Here the goal is a uniaxial stress of −2.49 GPa for Al7GaP8 (Pm), within 0.20 GPa, and the setting to vary is strain along [010] under uniaxial stress. All runs use PBEsol in VASP 6.6.1. As for the grid, it covers -2, -1, +1 and +2 % and nothing in between, since no other settings could be run.

First try: −1 %, which gives −1.27 GPa. Given that more stretching needs more tensile stress and that the result is too high, −2 % is next. That run returned −2.60 GPa. With −2.60 GPa, the run at −2 % meets the target, and the search ends after two runs. To hit −2.49 GPa exactly, interpolation between runs suggests about −1.92 %.